At which share of Pt replaced by Rh does Pt (fcc) reach a lattice parameter a of 3.9166 Å, within 0.0060 Å? I worked this out with PBEsol calculations in GPAW 26.7.0. Only 0, 25, 50, 75 and 100 % are available as settings for these runs.

First I tried 25 % and got 3.8877 Å.

Too low, but with only one run I couldn't tell which way to move. A second run at 75 % gave 3.8230 Å.

The last two runs, joined by a straight line, point to roughly 3 %. I used 0 %, the closest available, and it gave 3.9184 Å.

With that, the target of 3.9166 Å is met within the tolerance, and the search is done.